### Selection of a crystal by band gap from crystals that contain phosphorus

The target was a band gap of 1.043 eV, within 0.060 eV, among 10 crystals that contain phosphorus. Calculations used PBE+D3 in Quantum ESPRESSO 7.5, one candidate at a time. Before these calculations, the structures were relaxed with PBEsol. Each candidate's mean atomic mass was available in advance and is tabulated here.

| candidate | mean atomic mass (u) |
|---|---|
| Mg3P2 (P-3m1) | 26.97 |
| Ga6PN5 (P3m1) | 43.28 |
| Al2AsP (R3m) | 39.96 |
| Ca3Ag3As2P (P-62m) | 69.41 |
| AlTlAsP (P3m1) | 84.31 |
| GaAlP2 (R3m) | 39.66 |
| Ga2AsP (R3m) | 61.34 |
| AlBiAsP (P3m1) | 85.46 |
| AlInSbP (Pmm2) | 73.63 |
| Ga3As2P (I-4m2) | 65.00 |

The choice of candidates followed a trend seen in earlier results for crystals that contain phosphorus: where the mean atomic mass was higher, the band gap was mostly smaller.

The search began with Al2AsP, which gave 1.376 eV. Above target, so the search moved to a higher mean atomic mass: Ga2AsP (61.34 u) gave 1.014 eV. The match was found here, after two runs.